In this example we ask at which strain along [010] under uniaxial stress the uniaxial stress of Ni3Ag2Sn2 (C2/m) reaches 1.030 GPa, within 0.100 GPa. We answer the question with calculations using PET-OMat-S in UPET. The available settings are limited to -1.5, -0.75, +0.75 and +1.5 %, and the answer must be sought among these.

At −0.75 %, the calculated value is −0.488 GPa. Our result is too low, and we use what is known to decide the next step. As more stretching needs more tensile stress, the appropriate setting is +0.75 %. With it we obtain 0.445 GPa. Assuming a straight line through the two most recent points, we expect the target at about +1.69 %. The run at +1.5 %, the nearest available setting, gives 0.969 GPa. The result meets the target of 1.030 GPa within the tolerance, and no further runs are needed.